## Identification of a crystal of prescribed elastic constant C33 among crystals of space group P-3m1

The question is which of 8 crystals of space group P-3m1 has an elastic constant C33 of 96.4 GPa, within 9.0 GPa. Candidates were calculated one after another with PBE using VASP.

The candidates are listed below together with their volume per atom, as determined in earlier calculations.

| candidate | volume per atom (Å³) |
|---|---|
| LuYO3 | 13.211 |
| YIn2N3 | 13.600 |
| CsTlI2 | 52.492 |
| Mg2PbSe3 | 23.832 |
| NiCuTe2 | 19.726 |
| HfMoN2 | 11.003 |
| ScInCu2O4 | 13.673 |
| ZnPtSn2 | 21.820 |

For crystals of space group P-3m1, earlier results indicate that the elastic constant C33 is mostly lower where the volume per atom is larger. This was taken into account when the candidates were chosen.

The search was begun with ScInCu2O4, for which 331.0 GPa was obtained.

Too high a result led to the choice of a crystal with a larger volume per atom, namely Mg2PbSe3 (23.832 Å³), which yielded 100.8 GPa.

The result matches the target of 96.4 GPa, and the search among the crystals was ended.